The aim is to establish the pressure for which the mean nearest-neighbour distance of Ni2CuSn (F-43m) lies within 0.002 Å of 2.585 Å. To this end, runs at several settings were made with PBE in GPAW 26.7.0. Only the settings 0, 2, 4, 6 and 8 GPa are accessible to calculation.

At 0 GPa, the starting point, the result is 2.598 Å. At this stage the result is too high. It is known that pressure usually brings the atoms closer together, and the search therefore moves to 4 GPa, where the value is 2.576 Å. A straight line through the last two runs reaches the target at about 2.4 GPa. The nearest available setting is 2 GPa, which gives 2.586 Å. This result agrees with the target of 2.585 Å within the tolerance, and the search ends after three runs.

For reference, every run is collected below in the order of execution.

| pressure (GPa) | mean nearest-neighbour distance (Å) |
|---|---|
| 0 | 2.598 |
| 4 | 2.576 |
| 2 | 2.586 |